**Share of Ti replaced by Zr as a means of setting the volume per atom of TiNiSn (half-Heusler)**

The question addressed here is what share of Ti replaced by Zr gives TiNiSn (half-Heusler) a volume per atom of 18.627 Å³, within 0.090 Å³. It is answered by a sequence of PBEsol calculations in VASP. Calculations are available only at the following settings: 0, 25, 50, 75 and 100 %.

A first calculation at 75 % returns 18.225 Å³.

This is below the target. Since a single run does not show which direction to take, a second run is made at 50 %. It gives 17.791 Å³.

From the last two runs, a linear estimate puts the target at about 98 %. Of the settings available, 100 % lies closest, and there the result is 18.637 Å³.

This lies within the tolerance around the target of 18.627 Å³, and the search ends after three runs.